Among 11 crystals that contain carbon, we search for one with a longitudinal speed of sound of 7.391 km/s, within 0.080 km/s. Candidates are calculated one at a time with r2SCAN in the unnamed plane-wave code. Known values of the mean atomic mass for the candidates:

<table>
<tr><th>candidate</th><th>mean atomic mass (u)</th></tr>
<tr><td>LuYB4C4 (P4/m)</td><td>36</td></tr>
<tr><td>VWC2 (Pmm2)</td><td>65</td></tr>
<tr><td>Zr3HfAl2C2 (P3m1)</td><td>66</td></tr>
<tr><td>TiVMoC2 (R3m)</td><td>44</td></tr>
<tr><td>Sn2CO6 (C2)</td><td>38</td></tr>
<tr><td>Ta3Mo3CN5 (P2)</td><td>76</td></tr>
<tr><td>Ta2Mo2CN (I-4m2)</td><td>97</td></tr>
<tr><td>ZrAlC2 (R-3m)</td><td>36</td></tr>
<tr><td>Hf2NbC2N (P3m1)</td><td>81</td></tr>
<tr><td>Zr2NbCN2 (P3m1)</td><td>53</td></tr>
<tr><td>Ta4SiC3 (P6_3/mmc)</td><td>98</td></tr>
</table>

Earlier results for crystals that contain carbon show that those with a higher mean atomic mass mostly have a lower longitudinal speed of sound, which guides the choice.

1. We start with TiVMoC2, which gives 8.174 km/s.
2. The result is too high. Next is VWC2, whose mean atomic mass is higher (65 u), giving 7.408 km/s.

This lies within tolerance, so this crystal is the one sought.